Selecting a crystal by its electronic permittivity from among crystals that contain carbon

Which of 8 crystals that contain carbon has an electronic permittivity of 2.532, within 0.200? The electronic permittivity is calculated for one candidate at a time, with PBEsol in Quantum ESPRESSO 7.5. Before the present calculations, all structures were relaxed with PBE. The minimum direct gap of each candidate is known from earlier calculations and is listed in the following table.

| candidate | minimum direct gap (eV) |
|---|---|
| CaCN2 (R-3m) | 4.3 |
| SiC (zinc blende) | 4.4 |
| Na2MgC2O6 (R-3) | 4.5 |
| TiSiC2 (P3m1) | 1.3 |
| SiC2 (P3m1) | 2.9 |
| SrC2 (I4/mmm) | 2.4 |
| K2CO3 (P6_3/mmc) | 3.2 |
| BaC2 (I4/mmm) | 2.2 |

The choice is guided by earlier results for crystals that contain carbon, which show that those with a larger minimum direct gap mostly have a lower electronic permittivity. The search opens with SrC2. Its electronic permittivity is 3.602. The result exceeds the target. The next candidate therefore has a larger minimum direct gap: SiC2 (2.9 eV), which gives 7.118. This departs from the rule of thumb: SiC2 lies further from the target. The minimum direct gap is thus not the only factor, and the search proceeds. Since the value lies above the target, CaCN2 follows, with its larger minimum direct gap of 4.3 eV. It yields 3.387. This is too high, so a crystal with a larger minimum direct gap is chosen next: Na2MgC2O6, with a minimum direct gap of 4.5 eV. It gives 2.525. The result falls within the tolerance, and the search among the crystals stops here after four runs.